At which biaxial strain in the (001) plane does the maximum zone-centre phonon frequency without LO shift of MoB (Cmcm) reach 681.21 cm⁻¹, within 2.00 cm⁻¹? Calculations with HSE06 in the unnamed code answer this. We can compute the crystal only at -1.6, -0.8, 0, +0.8 and +1.6 %.

The first run, at 0 %, gives 695.07 cm⁻¹. This exceeds the target. A second setting, +1.6 %, tells us more: it gives 713.78 cm⁻¹.

Wrong direction. We switch to the other side with -0.8 % and obtain 686.65 cm⁻¹. A linear estimate from the last two results points to about -1.28 %. We run the closest setting, -1.6 %, and get 677.38 cm⁻¹. The target of 681.21 cm⁻¹ falls in the gap between neighbouring settings -1.6 % and -0.8 %, and both results miss it by more than the tolerance. The search therefore settles on the nearer one, -1.6 %, with 677.38 cm⁻¹, and notes that a straight line between the two results meets the target at about -1.27 %.